**MnFe2 (C2/m): finding the strain along [001] under uniaxial stress that gives a wanted density**

The question is which strain along [001] under uniaxial stress gives MnFe2 (C2/m) a density of 8.85 g/cm³, within 0.01 g/cm³. It was answered by calculations with PBEsol in VASP 6.6.1. Calculations are available only at the following settings: -2.4, -1.2, 0, +1.2 and +2.4 %.

The first run, at -1.2 %, gives 8.97 g/cm³. The value so far is too high. Since stretching a crystal usually lowers its density, the next setting to try is 0 %, which gives 8.91 g/cm³.

A straight-line estimate through the last two runs lands at about +1.2 %. Since +1.2 % is the nearest available setting, that was run next, giving 8.85 g/cm³. This is within the tolerance of the target, so the search stops here after three runs.